### Finding the share of Cu replaced by Ag that gives TaCu3Te2S2 (Cmm2) the wanted formation energy

My target is a formation energy of -0.4321 eV/atom for TaCu3Te2S2 (Cmm2), with a tolerance of 0.0030 eV/atom. I vary the share of Cu replaced by Ag and calculate each setting with PBE in Quantum ESPRESSO 7.5. Runs are possible only at 0, 33.3, 66.7 and 100 %, so the answer has to come from these settings.

I started at 66.7 %, which gives -0.4037 eV/atom.

The result lies above the target. To find out which way to go, I added a run at 100 %, with a result of -0.3767 eV/atom.

From a straight line through the two most recent points, the target should be near 32 %. Running at 33.3 %, the closest available setting, gives -0.4238 eV/atom.

The direction was right, but the step was too short. The next run, further on at 0 %, gives -0.4331 eV/atom.

This result lies within the tolerance, and I ended the search at this point.

Interpolated between my runs, a value of exactly -0.4321 eV/atom corresponds to roughly 3.6 %.